We have 14 crystals that contain zirconium and want one with a minimum direct gap of 4.199 eV, allowing 0.100 eV. Calculations with r2SCAN+D3(BJ) in the unnamed code are made for one candidate at a time.

Earlier calculations have already provided the formation energy for all candidates. They are collected in the following table.

```
candidate           formation energy (eV/atom)
ZrSnS4 (P2/m)                           -1.174
SrZrTeO2 (P4/mmm)                       -2.446
ZrSn2Se2S4 (C2/m)                       -0.889
ZrHfO4 (Pmmn)                           -3.777
ZrSiC2 (P6_3mc)                         -0.106
Zr3TiO8 (Pm-3m)                         -3.544
SrZrSeO2 (P4/mmm)                       -2.835
ZrO2 (P4_2/mnm)                         -3.710
ZrHf4Se8S2 (P3m1)                       -1.621
KZr2BiO6 (C2/m)                         -2.694
Sc2Zr2O7 (Fd-3m)                        -3.582
Zr3SnO8 (Immm)                          -3.244
ZrSe2 (CdI2 type)                       -1.578
Zr2Hf3Se7S3 (P3m1)                      -1.658
```

A useful guide comes from earlier results for crystals that contain zirconium. Those with a higher formation energy mostly have a smaller minimum direct gap, so we pick candidates with this in mind.

First we calculate ZrHf4Se8S2 and find 1.336 eV. This is too low, so we turn to a crystal with a lower formation energy: ZrHfO4, whose formation energy is -3.777 eV/atom. It gives 4.788 eV. A linear estimate from the last two results points to a formation energy of about -3.409 eV/atom. Of those left, Zr3TiO8 is nearest at -3.544 eV/atom. It gives 2.064 eV. The last two results, joined by a straight line, reach the target at a formation energy of roughly -3.727 eV/atom. ZrO2, with -3.710 eV/atom, is the nearest candidate left, and its result is 4.149 eV. This value is within the tolerance, so this crystal is the one we wanted.